A search was made for the biaxial strain in the (001) plane that brought the strain normal to the plane of MgZn2O3 (Imm2) to 1.30 %, within 0.20 %, using calculations with PBEsol in VASP. The calculations were restricted to -1.6, -0.8, +0.8 and +1.6 %, and no other settings were available.

The first run, at +0.8 %, gave -1.26 %.

The current value was too low, and because a crystal that is stretched in a plane usually gets thinner across it, the search turned to the side this implied. At -0.8 % the result was 1.22 %.

As this was within the tolerance, the search stopped at that point.